A search over the share of P replaced by As for a wanted volume per atom of GaIn2P3 (Imm2)

At which share of P replaced by As does the volume per atom of GaIn2P3 (Imm2) reach 26.0 Å³, within 0.2 Å³? This is answered by calculations with MACE-MPA-0 in MACE. Within this protocol, a run can be made at each of 0, 16.7, 50, 83.3 and 100 %, and at no setting outside this list.

Run 1 is made at 100 %. It gives 27.7 Å³.

The value obtained at the extreme setting used first is too high. This leaves only the settings on one side to be examined, beginning with 50 %, for which the calculation gives 26.0 Å³.

The result lies close enough to the target of 26.0 Å³, and the search stops after two runs.